### Searching crystals of space group Imm2 for a chosen band gap

Here we look for a crystal with a band gap of 0.6 eV, within 0.1 eV, among 14 crystals of space group Imm2. One candidate at a time is calculated with HSE06 using VASP. As a preparation step, all crystal structures were relaxed with r2SCAN.

The following table shows the mean atomic mass of each candidate, known in advance.

| candidate | mean atomic mass (u) |
|---|---|
| K2TaNbO6 | 45 |
| HfTi2NbO8 | 41 |
| GaInCu2O4 | 47 |
| Al3AsP2 | 36 |
| Al5SbAs4 | 56 |
| HfTiPb2O6 | 74 |
| Al2InAsP2 | 51 |
| NaLaTi2O6 | 35 |
| In4Cu4Se7S | 81 |
| Ag2GeS3 | 64 |
| Ga5Sb2As3 | 82 |
| GaIn4Sb5 | 114 |
| Ga3Sb2P | 81 |
| Ga2InAs3 | 80 |

Here a trend helps: among crystals of space group Imm2, a higher mean atomic mass mostly goes with a smaller band gap, according to earlier results. This guides which candidate to try next.

Starting with GaInCu2O4, the calculation yields 1.9 eV.

Because the result is too high, we choose HfTiPb2O6, whose mean atomic mass of 74 u is higher. Its result is 3.8 eV.

Contrary to expectation, HfTiPb2O6 moved the result away from the target. The mean atomic mass alone does not decide the outcome, and the search goes on. Because the result is too high, we choose GaIn4Sb5, whose mean atomic mass of 114 u is higher. Its result is 0.3 eV.

Because the result is too low, we choose Ga5Sb2As3, whose mean atomic mass of 82 u is lower. Its result is 0.7 eV.

This is the crystal we were looking for, so the search is finished.